### Which biaxial strain in the (001) plane gives GdTaO4 (P2/c) the density we want?

At which biaxial strain in the (001) plane does the density of GdTaO4 (P2/c) reach 8.71 g/cm³, to within 0.02 g/cm³? Calculations with PBEsol in VASP can answer that. Runs are possible at 0, +1, +2 and +3 %, and at no other settings.

To begin with, a calculation at 0 % yields 8.93 g/cm³. The result so far is too high, and physics points the way: stretching a crystal usually lowers its density. Moving accordingly to +1 % gives 8.82 g/cm³.

Drawing a straight line through the last two results points to roughly +2.0 %. The closest setting on offer, +2 %, yields 8.71 g/cm³. Close enough: the search is complete.